Matching a target Young's modulus across crystals of space group P3m1

We search 12 crystals of space group P3m1 for a Young's modulus of 110 GPa within 3 GPa, calculating each candidate separately with PET-OMat-S+D3(BJ) in UPET 0.3.1. The table below shows the volume per atom of each candidate, as found in earlier calculations.

| candidate | volume per atom (Å³) |
|---|---|
| Ga4Se3S | 23.8 |
| ZnCd2Te2Se | 30.4 |
| Al4GaInP6 | 21.0 |
| InBSbP | 21.6 |
| Hg4Te3Se | 33.8 |
| AlInSbAs | 28.6 |
| ZrHfS4 | 21.9 |
| Be3HgSeS3 | 17.1 |
| AlGaTeSe | 27.3 |
| Ge3SeS5 | 20.2 |
| Cd3Te2Se | 32.6 |
| ZnHg2SeS2 | 24.8 |

This trend holds for crystals of space group P3m1 in earlier results: as the volume per atom gets larger, the Young's modulus mostly gets lower. It guides which candidate comes next. The search begins with Hg4Te3Se, which gives 33 GPa. Since the value is too low, we move to a smaller volume per atom and calculate Al4GaInP6 (21.0 Å³), which yields 110 GPa. That matches the target of 110 GPa within the tolerance, and the search ends after two runs.